To find which of 9 crystals of space group P3 has a Young's modulus of 67.45 GPa within 5.00 GPa, I calculated the candidates one by one with PBEsol in the unnamed plane-wave code. Earlier calculations provide the volume per atom for each candidate, as listed in the following table.

| candidate | volume per atom (Å³) |
|---|---|
| Sc3Al3GaIn4BN12 | 12.49 |
| MgBe4CdTe6 | 25.59 |
| Ca3Ag3AsP2 | 19.61 |
| Si6GeSn3C2 | 19.13 |
| AlGaI6O18 | 13.99 |
| Sc3Al3Ga2In3BN12 | 12.19 |
| Sc3Al3Ga3In2BN12 | 11.84 |
| SrAlGaGe2O8 | 14.88 |
| Al2Ga3InAsN5 | 13.12 |

To choose among the candidates, I relied on earlier results for crystals of space group P3: in these, the Young's modulus is mostly lower where the volume per atom is larger. The first candidate is Sc3Al3Ga3In2BN12, whose Young's modulus comes out as 188.43 GPa. Since the result exceeds the target, the next candidate has a larger volume per atom. I took Ca3Ag3AsP2 (19.61 Å³) and obtained 114.11 GPa. Drawing a straight line through the two most recent results gives a volume per atom of roughly 24.49 Å³. I therefore calculated MgBe4CdTe6 (25.59 Å³), the nearest candidate left, and obtained 64.17 GPa. The search therefore ends here, with this crystal as the one sought.